Task: tune the share of Ta replaced by Nb until Ta2O5 (Pbam) has a lattice parameter c of 3.6024 Å, within 0.0020 Å. All runs are PBE in VASP 6.6.1. The available settings are limited to 0, 25, 50, 75 and 100 %, and the answer must be sought among these.

First run at 75 %: 3.5934 Å.

That is too low, and one run doesn't show which way to go, so we tried 50 % next. It gives 3.6018 Å. That is within the tolerance, so the search stops here after two runs.